## Choosing among films with (010) faces by ionisation energy

Among 14 films with (010) faces, which one has an ionisation energy of 4.1 eV, to within 0.2 eV? Each candidate is calculated in turn with HSE06, using VASP 6.6.1. Each crystal structure was first relaxed with PBEsol, and the calculations were then performed on the relaxed structures.

The following table gives the band gap for each candidate, as found in earlier calculations.

| candidate | crystal structure | film | band gap (eV) |
|---|---|---|---|
| ZnCd3Se2S2(010) | Cm | 10.3 Å | 2.73 |
| Si4GeSn(010) | Cm | 8.0 Å, H-capped | 1.91 |
| ScInN2(010) | Pmmn | 9.1 Å | 2.40 |
| CdPdO3(010) | Cc | 21.3 Å | 0.17 |
| TaVO5(010) | P2_1/m | 3.7 Å | 3.28 |
| TiGeO4(010) | Cmmm | 9.6 Å | 2.31 |
| CaAgSb(010) | Pnma | 4.6 Å | 1.00 |
| PdSeS(010) | Pca2_1 | 17.6 Å | 0.50 |
| TiSnO4(010) | Cmmm | 13.3 Å | 3.47 |
| Al2In2PN3(010) | Cm | 7.0 Å | 2.07 |
| Lu3InN4(010) | C2/m | 8.3 Å | 1.27 |
| Sc2Ge2Te3Se2(010) | Cm | 5.7 Å | 1.88 |
| Ga2HgSe2(010) | – | 9 Å, Se at the surface | 1.40 |
| GeSn4Te2S3(010) | R3m | 8.3 Å | 1.23 |

Among films with (010) faces, a larger band gap has mostly gone with a higher ionisation energy in earlier results. This helps us decide which candidate to try. The first candidate is Sc2Ge2Te3Se2(010), whose ionisation energy comes out at 5.1 eV. Since the value is too high, we try Lu3InN4(010), whose band gap is smaller at 1.27 eV. The result is 4.0 eV. This crystal meets the requirement, so no further candidates need to be checked.